**Screening crystals of space group P4/nmm for a target product of resistivity and mean free path**

I was looking for one among 11 crystals of space group P4/nmm with a product of resistivity and mean free path of 9.41 ×10⁻¹⁶ Ω m², to within 0.40 ×10⁻¹⁶ Ω m². Each candidate was calculated in turn in the unnamed plane-wave code using r2SCAN. The volume per atom of each candidate was already known from earlier calculations:

| candidate | volume per atom (Å³) |
|---|---|
| NbGeSb | 19.1 |
| V2Pd | 13.8 |
| NaZnGe | 20.1 |
| ZrAu | 19.9 |
| NaCdSi | 23.0 |
| TaV | 15.7 |
| VSiGe | 13.5 |
| TaAu | 17.5 |
| NbWC | 13.1 |
| TiTaN | 12.6 |
| MgAlSi | 17.8 |

For crystals of space group P4/nmm, a larger volume per atom had mostly gone with a larger product of resistivity and mean free path in earlier results. I chose candidates with that in mind. The first candidate was TaV, and its product of resistivity and mean free path came out as 4.67 ×10⁻¹⁶ Ω m². That was too low, so I took a crystal with a larger volume per atom next: MgAlSi, with a volume per atom of 17.8 Å³. It gave 10.48 ×10⁻¹⁶ Ω m². A linear estimate from the previous two results put the target at a volume per atom near 17.4 Å³. Next was TaAu, whose volume per atom of 17.5 Å³ was the closest left, and it came out at 9.18 ×10⁻¹⁶ Ω m². That was within the tolerance of the target, so this crystal was the one I was looking for.